Target: a surface energy of 1.60 J/m², within 0.04 J/m², among 11 films that contain magnesium. Candidates are calculated one at a time with SevenNet-0+D3(BJ) in SevenNet. The mean nearest-neighbour distance of each candidate is known from earlier calculations:

| candidate | crystal structure | film | mean nearest-neighbour distance (Å) |
|---|---|---|---|
| MgSe(110) | zinc blende | 6.3 Å | 2.51 |
| MgO(001) | rock salt | 10.4 Å | 2.10 |
| MgZnO2(11-20) | P3m1 | 6.5 Å | 1.92 |
| MgSiO3(001) | Pnma | 4.8 Å | 1.78 |
| MgSnO3(11-20) | R-3 | 5.3 Å | 2.01 |
| MgSiN2(11-20) | P3m1 | 4.7 Å | 1.77 |
| MgSnN2(11-20) | P3m1 | 6.9 Å | 2.02 |
| MgHgTe2(11-20) | R3m | 4.6 Å | 2.75 |
| MgCdS2(11-20) | R3m | 6.1 Å | 2.42 |
| Mg2ZnO3(001) | Immm | 18.2 Å | 2.08 |
| Mg2As2O7(110) | C2/m | 5.1 Å | 1.77 |

Among films that contain magnesium, a larger mean nearest-neighbour distance mostly goes with a lower surface energy, according to earlier results. The search uses this.

First candidate: MgSnN2(11-20). Its surface energy is 1.48 J/m². The value is too low. MgSnO3(11-20), with a smaller mean nearest-neighbour distance of 2.01 Å, comes next and gives 1.53 J/m². Below target. MgSiO3(001), whose mean nearest-neighbour distance is smaller at 1.78 Å, gives 1.62 J/m². With a target of 1.60 J/m², this crystal meets the criterion, and no further crystals are needed.